**Selection of crystals of space group Cmcm by minimum direct gap**

The search seeks, among 11 crystals of space group Cmcm, one with a minimum direct gap of 4.70 eV to within 0.10 eV, calculating each candidate in turn with HSE06@PBE in GPAW. All structures are those obtained by prior relaxation with r2SCAN.

For each candidate the mean atomic mass is known beforehand:

```
candidate  mean atomic mass (u)
NaBBr4                    58.90
C                         12.01
BaZnSO                    62.69
BaWO4                     64.19
BaCdSO                    74.45
MgHf2O5                   57.66
CsLuCdTe3                133.85
BaZr2PbO6                 62.30
CsLuCdS3                  86.08
CsLuCdSe3                109.53
InPbI3                   140.54
```

The choice is guided by earlier results for crystals of space group Cmcm, in which the minimum direct gap is mostly smaller where the mean atomic mass is higher.

Calculation begins with InPbI3, whose minimum direct gap is 2.50 eV. Too low, so the search turns to a lower mean atomic mass, choosing BaCdSO (74.45 u), which gives 2.74 eV. Since the value is too low, C follows, with its lower mean atomic mass of 12.01 u. The result is 4.66 eV. This crystal is therefore the one sought, and the search ends.